## Control of the density of Ga2In6Se5S3 (Pm) through the biaxial strain in the (001) plane

Using PBE+D3(BJ) in VASP 6.6.1, we searched for the biaxial strain in the (001) plane at which Ga2In6Se5S3 (Pm) has a density of 5.231 g/cm³, within 0.009 g/cm³. Only -2.4, -1.6, -0.8 and 0 % are available as settings for the runs.

We started at 0 %. This gives 5.056 g/cm³. The current result is too low. Because stretching a crystal usually lowers its density, the search moved to -1.6 %, which gave 5.170 g/cm³. A straight line through the last two runs reaches the target at about -2.46 %. The nearest available setting is -2.4 %, which gives 5.231 g/cm³. This is within the tolerance, and the search ends.